Searching crystals that contain aluminium for a target formation energy

Calculations with PET-OMat-S in UPET, performed for one candidate at a time, were used to find which of 15 crystals that contain aluminium has a formation energy of -0.456 eV/atom, within 0.020 eV/atom.

Earlier calculations provide the mean nearest-neighbour distance for every candidate, as given below.

\begin{tabular}{lrr}
\hline
candidate & structure & mean nearest-neighbour distance (Å) \\
\hline
Al3Ga2In3N8 & Cm & 1.9645 \\
Zr3Al3C5 & P6\_3/mmc & 2.1495 \\
CaAl2C2 & P-3m1 & 2.1935 \\
AlFe3Si & Pm-3m & 2.2498 \\
Al7Cu & Fm-3m & 2.8084 \\
AlNi4Ge3 & Im-3m & 2.5428 \\
TaAl10Cu & R-3 & 2.7493 \\
AlGaIn2P4 & P3m1 & 2.4495 \\
CaAl2 & I4/mmm & 2.9385 \\
Al6CoNi2 & P-31m & 2.4634 \\
NbAlCoNi & P4mm & 2.5141 \\
AlInAuAs3 & Cm & 2.5250 \\
YScAlN3 & Pmmm & 2.1938 \\
Al3AsPN & Imm2 & 2.1983 \\
Al3InAs2P2 & Pm & 2.4266 \\
\hline
\end{tabular}

In earlier results for crystals that contain aluminium, those with a larger mean nearest-neighbour distance were mostly found to have a higher formation energy, and the candidates were selected accordingly. We began with AlGaIn2P4, whose formation energy comes out as -0.342 eV/atom. Being too high, the value calls for a smaller mean nearest-neighbour distance. For Al3InAs2P2, with 2.4266 Å, the result is -0.461 eV/atom. With this result within the tolerance, the crystal meets the target of -0.456 eV/atom, and no further candidates were examined.